**Searching crystals of space group Cmmm for a chosen density of states near the Fermi level**

We search 11 crystals of space group Cmmm for a density of states near the Fermi level of 1.14 states/eV per atom, within 0.04 states/eV per atom. Candidates are calculated one by one with r2SCAN in GPAW. Before these calculations, each structure was relaxed with PBEsol. The table gives the known mean atomic mass of each candidate.

| candidate | mean atomic mass (u) |
|---|---|
| Al3Ag | 47 |
| PdPt3 | 173 |
| WMo | 140 |
| AlAg | 67 |
| NbRu | 97 |
| TiTaS4 | 60 |
| NbPF | 48 |
| HfWO4 | 71 |
| TiTaSe4 | 91 |
| TaNb | 137 |
| TiTaO4 | 49 |

For crystals of space group Cmmm, earlier results show that a higher mean atomic mass mostly goes with a higher density of states near the Fermi level. This guides the choice.

We start with TiTaS4, which gives 0.47 states/eV per atom. This lies below the target. We move to a higher mean atomic mass and pick TaNb (137 u). It gives 1.31 states/eV per atom. Since the value is too high, the next candidate has a lower mean atomic mass. That is NbRu, with 97 u. Its result is 1.13 states/eV per atom. The target was 1.14 states/eV per atom, and this crystal meets it. We stop after three runs.